Among 11 point defects in crystals that contain chromium, we look for a defect formation energy of 2.273 eV, within 0.100 eV. Calculations with PBE in the unnamed plane-wave code handle one candidate at a time. The following table shows the maximum shift of a host atom of each candidate. These values come from earlier calculations.

| candidate | crystal structure | defect | max. shift of a host atom (Å) |
|---|---|---|---|
| Nb2CrWN2 | P4mm | Nb-on-W antisite, cell of 24 atoms | 0.0 |
| CrAgTe2 | R3m | Te vacancy (4-fold site), cell of 27 atoms | 0.2 |
| CrSb2 | I4/mcm | Sb-on-Cr antisite, cell of 24 atoms | 0.2 |
| CaCrO4 | I4_1/amd | Ca vacancy, cell of 35 atoms | 0.1 |
| TiCrMo2B4 | Amm2 | N interstitial, cell of 25 atoms | 0.5 |
| KCrO2 | C2/m | H interstitial, cell of 33 atoms | 0.5 |
| TaV4Cr | F-43m | Cr-on-V antisite, cell of 24 atoms | 0.0 |
| HfTaCr4N6 | P3m1 | Cr-on-Ta antisite, cell of 48 atoms | 0.1 |
| ZnCr2O4 | I4_1/amd | Li interstitial, cell of 29 atoms | 0.3 |
| CrAl3Cd2S8 | R-3m | S vacancy (next to 3 Al and 1 Cd), cell of 27 atoms | 1.1 |
| Cr2MoGe6 | C222 | Ge vacancy (next to 2 Cr, 5 Ge and 3 Mo), cell of 35 atoms | 0.3 |

For point defects in crystals that contain chromium, the maximum shift of a host atom and the defect formation energy tend to rise together. Earlier results show that a larger maximum shift of a host atom mostly means a higher defect formation energy. The search follows that hint.

The first calculation is for the Cr-on-Ta antisite in HfTaCr4N6. It yields 1.019 eV. The result is too low. The next pick is the Te vacancy in CrAgTe2, with a larger maximum shift of a host atom of 0.2 Å. It returns 2.331 eV. This crystal is the one the search was looking for.